Here the aim is to adjust the biaxial strain in the (001) plane until the volume per atom of Ti2SnPb3O9 (Pm) comes within 0.030 Å³ of 13.391 Å³. Each run is a calculation with r2SCAN in VASP. The available settings are limited to 0, +0.75, +1.5 and +2.25 %, and the answer must be sought among these.

Our starting point is 0 %, which gives 13.069 Å³. The current value is too low. From physics we expect the following: stretching a crystal usually gives it more volume. Following this, we continue with +0.75 % and obtain 13.203 Å³. Assuming a straight line through the two most recent points, we expect the target at about +1.80 %. The run at +1.5 %, the nearest available setting, gives 13.333 Å³. We moved the right way, but not far enough. The next run is therefore at +2.25 %, further on, and gives 13.467 Å³. At this stage we have tried the neighbouring settings +1.5 % and +2.25 %. The target of 13.391 Å³ lies between their results, but neither falls within the tolerance, so the search stops here. The nearest result belongs to +1.5 % and equals 13.333 Å³. A linear estimate places the target at roughly +1.82 %.